The task is to determine the strain along [0001] under uniaxial stress at which the volume per atom of ScCuS2 (P3m1) reaches 18.262 Å³, within 0.010 Å³. This is addressed by calculations with MACE-MPA-0 in MACE 0.3.16. Only the following settings can be evaluated: -2.4, -1.6, -0.8 and 0 %.

A first calculation at 0 % yields 18.377 Å³. With the result too high, the next setting is chosen on the side indicated by physics: stretching a crystal usually gives it more volume. The run at -1.6 % returns 18.233 Å³.

The target falls between the runs at -1.6 % and 0 %. The next run is therefore placed at -0.8 % and gives 18.305 Å³. Although the results for -1.6 % and -0.8 % enclose the target of 18.262 Å³, neither lies within the tolerance, and no setting between them is available. The closest result is 18.233 Å³, obtained with -1.6 %. A linear estimate puts the required setting at about -1.28 %.